### Tuning the lattice parameter a of TiGeO4 (P-4m2) by means of the pressure

The aim here is to find the pressure at which TiGeO4 (P-4m2) has a lattice parameter a of 3.318 Å, within 0.001 Å, using PBE calculations in VASP. Runs are possible at 0, 2, 4 and 8 GPa and at no other setting.

We start at 4 GPa, which gives 3.310 Å. Because pressure usually shortens the lattice parameters and the current value is too low, the workflow selects 2 GPa as the next setting. It returns 3.315 Å. The last two runs, joined by a straight line, point to about 0.8 GPa. Running at the nearest available setting, 0 GPa, gives 3.318 Å. That is within the tolerance of the target value, and no further runs are needed.